# Selection of a crystal with a chosen density from crystals that contain silver

Candidates from a set of 10 crystals that contain silver are calculated in turn, with r2SCAN0 in the unnamed code, until one has a density within 0.06 g/cm³ of 5.51 g/cm³. The table gives the known mean atomic mass for every candidate.

| candidate | structure | mean atomic mass (u) |
|---|---|---|
| GaAgHg2Te4 | I-42m | 136.1 |
| ZnCuAgGeS4 | I-4 | 54.7 |
| GaAgSe2 | P-4m2 | 83.9 |
| ZnAg2SnSe3S | Cm | 83.6 |
| TiZnCuAgS4 | I-4 | 51.6 |
| ZnCuAgSiS4 | I-4 | 49.1 |
| AlAgSe2 | P-4m2 | 73.2 |
| Al2GaAg3Se6 | C2 | 76.8 |
| ZnCuAgSnS4 | I-4 | 60.5 |
| Zn2GaAgTe4 | I-42m | 102.3 |

Previous results for crystals that contain silver relate the two properties. Those with a higher mean atomic mass mostly have a higher density, and this directs the choice. The first candidate is AlAgSe2. Its density comes out as 4.97 g/cm³. This is too low, so a crystal with a higher mean atomic mass is next: GaAgSe2, with 83.9 u. It gives 5.66 g/cm³. Joining the last two results by a straight line gives a mean atomic mass of about 81.6 u for the target. ZnAg2SnSe3S, whose mean atomic mass is 83.6 u, is the nearest remaining choice and gives 5.49 g/cm³. The search is complete. This crystal is the one that was looked for.